Pressure needed for the target minimum direct gap of SiO2 (C222_1)

The task is to find the pressure giving SiO2 (C222_1) a minimum direct gap of 6.56 eV, to within 0.01 eV. Runs are done with r2SCAN in the unnamed plane-wave code. The available settings are limited to 0, 1.5, 3 and 4.5 GPa.

The first run, at 0 GPa, gives 6.33 eV. Since the first run, at an extreme setting, came out too low, settings on only one side are left. Next: 1.5 GPa, giving 6.46 eV. A straight line through the last two results meets the target at about 2.7 GPa, so we run at the nearest available setting, 3 GPa, and get 6.54 eV. The change went the right way but not far enough. Moving on to 4.5 GPa gives 6.61 eV. The search ends without a match. Between the neighbouring settings 3 GPa and 4.5 GPa the result crosses 6.56 eV, but neither falls within tolerance. 3 GPa comes closest, with 6.54 eV, and a straight line between the two gives about 3.4 GPa.